Search over strain along [010] under uniaxial stress for a given density of FeNiB (Ima2)

For FeNiB (Ima2), the strain along [010] under uniaxial stress is varied until the density is within 0.01 g/cm³ of 7.85 g/cm³. The runs use PET-OMat-S in UPET. Results can be obtained for -2.4, -1.2, 0, +1.2 and +2.4 %, and for no setting in between or beyond.

Starting at 0 %, the result is 7.78 g/cm³.

The next run uses -1.2 % and gives 7.82 g/cm³. It was chosen because the value so far is too low and stretching a crystal usually lowers its density.

Fitting a straight line to the last two results puts the target near -2.1 %. The run is made at -2.4 %, the nearest available setting, giving 7.85 g/cm³.

This is within the tolerance, and the search ends here.